Search over biaxial strain in the (001) plane for BaHf2SnO6 (Pmm2). Target band gap: 3.509 eV ± 0.020 eV. Method r2SCAN, program VASP. Only -0.8, 0, +0.8 and +1.6 % are open for calculation.

Starting at 0 %: 3.619 eV. Result too high, direction unknown. At +1.6 %: 3.454 eV. A straight line through the last two runs reaches the target near +1.07 %. Nearest available setting +0.8 % gives 3.539 eV. The target of 3.509 eV is bracketed by the neighbouring settings +0.8 % and +1.6 %, yet both results miss the tolerance. The nearer one is +0.8 %, giving 3.539 eV. A straight line between them reaches 3.509 eV at about +1.08 %. No available setting meets the target.